# Screening crystals that contain oxygen for a given value of mean nearest-neighbour distance

The mean nearest-neighbour distance of 15 crystals that contain oxygen is calculated one by one with SevenNet-0+D3(BJ) in SevenNet 0.13.0 until one comes within 0.0200 Å of 1.9440 Å. Each candidate's mean atomic mass is known beforehand and is shown in the following table.

| candidate | structure | mean atomic mass (u) |
|---|---|---|
| Ta5NbO15 | P1 | 59 |
| ZrTiO4 | C2/m | 34 |
| VCr2AlO6 | R3 | 28 |
| Ga2O3 | C2/m | 37 |
| Sr6SnPbO2 | P4/mmm | 88 |
| Ba2TiSnO6 | Fm-3m | 54 |
| La4GaCuO8 | C2/m | 58 |
| MgSiO3 | C2/m | 20 |
| SrTaNO2 | P4mm | 63 |
| GaInCu2O4 | Pmma | 47 |
| BaHfAl2O6 | R32 | 47 |
| Ti2SiSnO8 | I-4m2 | 31 |
| AlGa2InO6 | P-3m1 | 38 |
| NaYSO | P3m1 | 40 |
| SnSiO4 | P2 | 35 |

Among crystals that contain oxygen, a higher mean atomic mass has mostly gone with a larger mean nearest-neighbour distance in earlier results, and the search uses this as a guide. The first candidate is BaHfAl2O6, and its mean nearest-neighbour distance comes out as 1.9943 Å. The result lies above the target. The next candidate therefore has a lower mean atomic mass: NaYSO, at 40 u, which gives 2.2815 Å. For NaYSO, the value moved away from the target. The mean atomic mass is evidently not the only factor, and the search continues. With the value too high, a candidate with a lower mean atomic mass follows. MgSiO3, whose mean atomic mass is 20 u, gives 1.7037 Å. According to a straight line through the last two results, a mean atomic mass of about 28 u should meet the target. The closest of the remaining crystals is VCr2AlO6, with 28 u, which gives 1.9390 Å. The search ends here, as this crystal is the one that was looked for.